Searching over the biaxial strain in the (010) plane for a target strain normal to the plane in Cd7HgS8 (Cm)

Our question concerns Cd7HgS8 (Cm): for which biaxial strain in the (010) plane is its strain normal to the plane equal to -1.017 %, within a tolerance of 0.200 %? We answer it by calculation, using VASP with PBEsol. Only the settings -2, -1, +1 and +2 % are available for the calculations.

We begin at -2 % and obtain 2.405 %. Our result is too high, and we use what is known to decide the next step. As a crystal that is stretched in a plane usually gets thinner across it, the appropriate setting is -1 %. With it we obtain 1.180 %. Assuming a straight line through the two most recent points, we expect the target at about +0.8 %. The run at +1 %, the nearest available setting, gives -1.122 %. The value agrees with the target of -1.017 % within the tolerance, which concludes the search after three runs.